For SiO2 (rutile), the biaxial strain in the (001) plane is varied until the minimum direct gap reaches 5.84 eV within 0.02 eV, with each run calculated by r2SCAN in Quantum ESPRESSO 7.5. Before these calculations, the structures were relaxed with a different method, PBE. At settings other than -1.5, -0.75, 0, +0.75 and +1.5 %, no runs could be done.

Starting at 0 % gives a value of 5.71 eV. Too low so far, and with only one run the direction is not known. A second run at -1.5 % gives 5.96 eV. A linear estimate from the last two runs puts the target at about -0.78 %, so the next run is at -0.75 %, the nearest setting available. It gives 5.83 eV. The difference from the target is within the tolerance, and the search was complete after three runs.